Calculations with PBE+D3(BJ) (GPAW 26.7.0) were used to establish which share of Zr replaced by Pt brings the density of ZrSe2 (CdI2 type) to 6.983 g/cm³, with a tolerance of 0.200 g/cm³. Only the settings 0, 25, 50, 75 and 100 % were accessible in the calculations.

Starting at 0 %, the calculation yields 5.709 g/cm³. At the outermost setting the value already fell short of the target, which leaves settings on one side only. Of these, 50 % is run next, with a result of 7.530 g/cm³. Next, 25 % is chosen as the available setting nearest to 35 %, where a straight line through the last two results meets the target. It gives 6.555 g/cm³. The settings 25 % and 50 % are neighbours among those available, and the target of 6.983 g/cm³ lies between their results. Neither result is within the tolerance, however. The closer of the two is 25 %, with 6.555 g/cm³, and a straight line between the two results reaches 6.983 g/cm³ at about 36 %.

The table below collects every run from the preceding text, in the order of execution.

```
share replaced (%)  density (g/cm³)
0                             5.709
50                            7.530
25                            6.555
```